Finding the biaxial strain in the (111) plane at which TaC (rock salt) reaches a wanted volume per atom

At which biaxial strain in the (111) plane does the volume per atom of TaC (rock salt) reach 10.74 Å³, within 0.03 Å³? We answer this with r2SCAN calculations in the unnamed plane-wave code. Runs can be performed at -3.6, -2.4, -1.2 and 0 %, but not at any intermediate setting.

The first calculation, at 0 %, yields 11.10 Å³. Given that stretching a crystal usually gives it more volume, we step from a result that is too high to −2.4 %. There we find 10.76 Å³. The result falls within the tolerance, and no further runs are needed.